# Finding the pressure at which ScInO3 (R3c) has the desired band gap

Calculations with LDA, run in CP2K, are used to find the pressure that gives ScInO3 (R3c) a band gap of 3.258 eV within 0.030 eV. The structures used were those relaxed previously with PBEsol, a separate method. Runs can be carried out at the following settings only: 0, 5, 10, 15 and 20 GPa.

A first run is made at 0 GPa. It gives 2.750 eV. Since the first run was made at an extreme setting and returned a value that was too low, the search can continue in one direction only. The next run used 5 GPa and gave 2.904 eV.

The last two runs, joined by a straight line, point to about 16.5 GPa. At 15 GPa, the nearest setting available, the result is 3.153 eV. By a linear estimate from the last two runs, the target lies near 19.2 GPa. The closest available setting, 20 GPa, gives 3.252 eV. This result, 3.252 eV at 20 GPa, meets the target of 3.258 eV. The search ends after four runs.

A summary of the runs, in the sequence in which they were made, is given below.

```
pressure (GPa)  band gap (eV)
0                       2.750
5                       2.904
15                      3.153
20                      3.252
```